Calculations with rSCAN in VASP are used to find the share of Te replaced by Se for which BeTe (zinc blende) attains a mean nearest-neighbour distance of 2.298 Å, to within 0.008 Å. The settings considered here are restricted to 0, 25, 50, 75 and 100 %.

The search is begun at 50 %, where 2.314 Å is found.

The result exceeds the target. A second run, at 75 %, is needed to establish the direction, and it gives 2.276 Å.

Between the neighbouring settings 50 % and 75 %, the computed values pass the target of 2.298 Å, but neither is within the tolerance. The smallest deviation is found for 50 %, at 2.314 Å. Interpolating linearly between the two gives an estimate of about 61 % for the target.